At which share of Be replaced by Mg does BeO (wurtzite) reach a density of 2.893 g/cm³, within 0.009 g/cm³? This is determined by calculations with PBE in VASP 6.6.1. The data set contains runs at 0, 25, 50, 75 and 100 % and at no other settings.

Starting value: 2.803 g/cm³ at 75 %.

The result is too low. A second point at 100 % is needed to establish the direction. It gives 2.756 g/cm³.

The last two runs, joined by a straight line, give an estimate of 27 %. At 25 %, the nearest setting available, the result is 2.893 g/cm³.

The result matches 2.893 g/cm³ within the tolerance. The search ends after three runs.

For reference, the complete list of runs follows, ordered by time of execution.

| share replaced (%) | density (g/cm³) |
|---|---|
| 75 | 2.803 |
| 100 | 2.756 |
| 25 | 2.893 |